I look among 9 crystals that contain tantalum for one with a formation energy of -2.899 eV/atom, to within 0.100 eV/atom. Each candidate is calculated in turn with r2SCAN in VASP 6.6.1. The mean nearest-neighbour distance of every candidate is known from earlier calculations. I list them here.

```
candidate      structure  mean nearest-neighbour distance (Å)
Li2TaNbO6          Fm-3m                               2.1284
Na3Ta2NbB2O12       Amm2                               1.8186
Zr3TaSi8            C222                               2.6086
Ta2Mo4CN5           P3m1                               2.1861
TaRh6W            P4/mmm                               2.7053
Ta2NbW2C5           C2/m                               2.1793
TaPO5               C2/c                               1.6410
TaNb2CN2            P3m1                               2.2262
TiTaCu2            P-6m2                               2.7462
```

My choice follows earlier results for crystals that contain tantalum, in which a larger mean nearest-neighbour distance mostly came with a higher formation energy. Run 1 is Ta2NbW2C5, giving -0.343 eV/atom. Too high. I switch to a smaller mean nearest-neighbour distance, choosing TaPO5 at 1.6410 Å: -2.836 eV/atom. This is the crystal sought. Search finished after two runs.